**Which of the crystals that contain oxygen has the wanted mean nearest-neighbour distance?**

The task is to find, among 9 crystals that contain oxygen, one with a mean nearest-neighbour distance of 2.1504 Å, within 0.0200 Å. Candidates are calculated one after another with rigid-ion Morse in LAMMPS.

We already have the mean atomic mass for each crystal, as follows.

```
candidate	mean atomic mass (u)
Zn2SiO4 (Pbam)	31.83
GeSn3O8 (P3m1)	46.40
Ba2SiGeO6 (Fm-3m)	47.14
SiGeSn2O8 (P-4m2)	38.84
Ba3Ti2SnO9 (Cmmm)	51.36
Zn4SiGeSn2O12 (R3)	39.58
MgZn2O3 (C222_1)	33.84
ZrSi3O8 (P-4m2)	25.29
MgZnSi2GeO8 (Cm)	26.65
```

Earlier results for crystals that contain oxygen show that those with a higher mean atomic mass mostly have a larger mean nearest-neighbour distance, and we use this to guide the choice.

1. The first candidate is MgZn2O3, and its mean nearest-neighbour distance comes out as 1.9667 Å.
2. The result lies below the target, so we pick Ba2SiGeO6, whose mean atomic mass of 47.14 u is higher. Its result is 2.0842 Å.
3. This is too low, so we move to a crystal with a higher mean atomic mass: Ba3Ti2SnO9, with 51.36 u. It gives 2.1626 Å.

The target is met by Ba3Ti2SnO9, at 2.1626 Å.